Setting the mean nearest-neighbour distance of Ru (hcp) by pressure

For Ru (hcp), we look for the pressure that brings the mean nearest-neighbour distance to 2.607 Å, to within 0.001 Å, using PBEsol calculations in VASP. The available settings are limited to 0, 2.5, 5 and 10 GPa.

The search opens with a run at 0 GPa. The result is 2.630 Å. The current value is too high. It is known that pressure usually brings the atoms closer together, so 5 GPa is the sensible next setting. It gives 2.618 Å. A straight line through the last two runs reaches the target at about 9.6 GPa. The nearest available setting is 10 GPa, which gives 2.607 Å. This result is within tolerance, and the search is done.

All of the runs above appear in the following table, in order of execution.

```
pressure (GPa)  mean nearest-neighbour distance (Å)
0                                             2.630
5                                             2.618
10                                            2.607
```